## Which of the crystals that contain caesium has the wanted volume per atom?

Using VASP 6.6.1 with PBE, candidates from 10 crystals that contain caesium are calculated one by one until the volume per atom matches 47.3 Å³ within 1.0 Å³.

Each candidate's mean atomic mass is given below. It does not need to be calculated:

| candidate | structure | mean atomic mass (u) |
|---|---|---|
| CsN2 | I4/mmm | 53.64 |
| CsNdBr4 | P4/mmm | 99.46 |
| CsZn | CsCl type | 99.14 |
| Cs4La3B | Im-3m | 119.90 |
| CsSn2 | R-3m | 123.44 |
| Cs2ZnAs2 | P-3m1 | 96.21 |
| CsB3N3 | P-62m | 29.62 |
| Cs4Zn | Pm-3m | 119.40 |
| CsMg3 | P4/mmm | 51.46 |
| CsP2 | Pccm | 64.95 |

For crystals that contain caesium, the mean atomic mass and the volume per atom mostly rise together in earlier results, with a higher mean atomic mass going with a larger volume per atom. The choice below follows this.

1. The first candidate is CsP2, with a volume per atom of 36.7 Å³.
2. The result is too low, so the search moves to a higher mean atomic mass. For Cs2ZnAs2, with 96.21 u, the value is 44.1 Å³.
3. Drawing a straight line through the last two results gives a mean atomic mass of about 109.73 u. The closest remaining candidate is Cs4Zn, at 119.40 u, which gives 94.0 Å³.
4. From a linear estimate based on the last two results, the target lies near a mean atomic mass of 97.70 u. We take CsZn (99.14 u) and get 47.9 Å³.

Since the result lies within the tolerance, the search is over and this crystal is the one sought.